### A target band gap among crystals of 5 elements

The aim is to find which of 9 crystals of 5 elements has a band gap of 1.736 eV to within 0.200 eV. Candidates are taken one at a time and calculated with r2SCAN+D3(BJ) in GPAW. Before these calculations, the structures were relaxed with a different method, PBE+D3(BJ).

Below are the candidates together with their known mean atomic mass.

| candidate | structure | mean atomic mass (u) |
|---|---|---|
| Ga6In6TeSe9S2 | P31m | 84 |
| NaH4C3N3O4 | P-1 | 11 |
| Bi4Sb4TeSe6S5 | Pm | 104 |
| LiInBi4Sb4Te14 | P2/m | 135 |
| Ga3In9TeSe9S2 | P31m | 89 |
| LiH4C3N3O4 | P-1 | 10 |
| AlGaInSe2S | Cm | 67 |
| Bi4Sb4Te5Se6S | Pm | 123 |
| AlGaIn4Se3S3 | Cm | 74 |

In crystals of 5 elements, as earlier results show, the band gap mostly decreases as the mean atomic mass becomes higher. This served as our guide in the search.

We start with Ga3In9TeSe9S2, which gives 0.758 eV.

The result is below the target. We therefore pick AlGaInSe2S, whose mean atomic mass is lower at 67 u, and obtain 1.579 eV.

This crystal therefore meets the requirement, which completes the search after two runs.